**Progress on matching a set net spin moment per atom among crystals that contain manganese**

Our aim was to identify, among 11 crystals that contain manganese, a crystal with a net spin moment per atom of 1.09 μB to within 0.03 μB. Each candidate's net spin moment per atom was calculated in turn with PBE in FLEUR MaX-R8.1. All calculations start from structures that had previously been relaxed with PBEsol. The table below lists the density of states near the Fermi level of the candidates, taken from calculations carried out earlier.

```
candidate           DOS within 0.2 eV of the Fermi level (states/eV per atom)
MnAlNi2 (Heusler)                                                         0.7
MnFePt6 (P4/mmm)                                                          0.8
V2Mn3Ga2Co (R3m)                                                          0.5
Sr2MnFeO6 (P4/mmm)                                                        0.2
MnGa2Ru (P4/mmm)                                                          0.5
Mn3Fe4Co (C2/m)                                                           1.0
MnFe2Ni3 (Pmmm)                                                           1.0
MnCo2Ge (Heusler)                                                         0.3
MnN (rock salt)                                                           0.6
MnZn (CsCl type)                                                          0.5
LuMnRh2 (Heusler)                                                         0.5
```

Within crystals that contain manganese, earlier results show the density of states near the Fermi level and the net spin moment per atom rising together for the most part, with a higher density of states near the Fermi level mostly meaning a larger net spin moment per atom, and this informed the order of the search.

The first candidate was MnAlNi2, whose net spin moment per atom came out as 1.01 μB. Since the value lay below the target, the next candidate was MnFePt6, which has a higher density of states near the Fermi level of 0.8 states/eV per atom, and its calculation returned 1.10 μB. The search therefore stopped with this crystal as the one being looked for.